This work finds, by r2SCAN calculations with VASP, the share of Sb replaced by As for which the lattice parameter c of Al8In2Sb5P5 (Cm) equals 11.68 Å to within 0.02 Å. The accessible settings are limited to 0, 20, 60, 80 and 100 %.

Initially, at 100 %, the value is 11.29 Å. Starting from the outermost setting produced a result that was too low. This leaves one side of the range, and 60 % is tried next, giving 11.48 Å. A straight line through the last two runs reaches the target near 18 %. The nearest available setting, 20 %, gives 11.67 Å. This value is within the tolerance, and the search stops here after three runs.